This section looks for a formation energy of 0.123 eV/atom among 9 crystals that contain molybdenum, with a tolerance of 0.020 eV/atom. Calculations use PET-OMAD-S in UPET 0.3.1 and are done one by one.

The volume per atom of each candidate is known from earlier calculations:

```
candidate     structure  volume per atom (Å³)
NbWMo2          Heusler                  15.9
Ti4NbW2MoSi8       Amm2                  14.6
MoSn2            P6_222                  19.1
PtMoSi             I4mm                  14.1
Pd3Mo2             Cmcm                  14.7
HfMoC              P3m1                  13.8
Mo3Ge             Pm-3n                  14.8
TaMo4              R-3m                  16.2
Ti2TaVMo2          Pmma                  16.0
```

The choice is guided by earlier results for crystals that contain molybdenum. In these, the formation energy is mostly higher where the volume per atom is larger. First candidate: Mo3Ge. Result: -0.209 eV/atom. The value is below the target, so we pick a larger volume per atom. TaMo4 has 16.2 Å³ and gives 0.335 eV/atom. The linear estimate for the volume per atom is about 15.7 Å³. NbWMo2 comes closest among the remaining candidates, at 15.9 Å³. Result: -0.091 eV/atom. To bring the value up, a crystal with a larger volume per atom is chosen. This is Ti2TaVMo2 (16.0 Å³), which gives 0.112 eV/atom. This meets the target of 0.123 eV/atom. The search ends here.